Tuning the shortest interatomic distance of NbP (CsCl type) by pressure

The question is which pressure gives NbP (CsCl type) a shortest interatomic distance of 2.649 Å, within 0.003 Å. Runs at several settings with PBE in the unnamed code answer it. For reference, the available settings are -2, -1, 0, 0.3, 1.5, 3, 5, 7.5 and 10 GPa, and no others.

A first run is made at 0 GPa. The result is 2.693 Å.

A value that is too high calls for a change of setting, and pressure usually brings the atoms closer together. The next choice is 0.3 GPa, with a result of 2.692 Å.

A linear estimate from the last two runs puts the target near 13.20 GPa. The closest setting that can be used is 10 GPa, and it gives 2.651 Å.

The value is now close enough to 2.649 Å, and the search ends after three runs.

Each run mentioned above is listed here, from first to last.

| pressure (GPa) | shortest distance (Å) |
|---|---|
| 0 | 2.693 |
| 0.3 | 2.692 |
| 10 | 2.651 |